Question: which thickness of a film with (111) faces gives Ir2P (antifluorite) a mean nearest-neighbour distance of 2.396 Å, to within 0.001 Å? Runs with GPAW 26.7.0 at the PBE level settle it. The possible settings are 9.7, 12.9, 16.1 and 19.4 Å, and no others.

The first run, at 19.4 Å, gives 2.405 Å. With the first run at an extreme setting and its value too high, the search can only continue to one side. 16.1 Å gives 2.403 Å. The step helped but fell short. A run further on, at 9.7 Å, gives 2.396 Å. This lies close enough to the target of 2.396 Å, and the search is complete after three runs.